Calculations with PBE in SIESTA 5.4.2 were used to find the shear strain between [001] and [010] at which Si3GeC4 (Cm) has a band gap of 2.11 eV, within 0.02 eV. Before these calculations, the structures were relaxed with PBEsol, which is a different method. Runs can be performed at 0, +1.5, +3 and +4.5 %, and at no other setting.

A first calculation at 0 % yielded 2.32 eV. Starting at the limit of the range, the first run gave too high a value. The remaining settings all lie on one side of it. Of these, +3 % comes next. Its run gives 2.10 eV. This lies within the tolerance of the target value. No further runs are needed.